Calculations with PBEsol in CP2K are used to track down the biaxial strain in the (100) plane at which the volume per atom of TiNi3Ru3W (Pmm2) comes to 12.71 Å³, allowing a margin of 0.02 Å³. Because runs can only be performed at 0, +1.5, +3 and +4.5 %, the question comes down to choosing among these settings.

To begin with, a run at +3 % gives 12.98 Å³. So far the result is too high. Physics offers a guide here: stretching a crystal usually gives it more volume. Following that hint, the next run uses +1.5 % and yields 12.86 Å³. On a linear estimate, the target lies at about -0.4 %. The nearest setting that can be used is 0 %, and it gives 12.72 Å³. That is within the tolerance, so the search ends there, after three runs.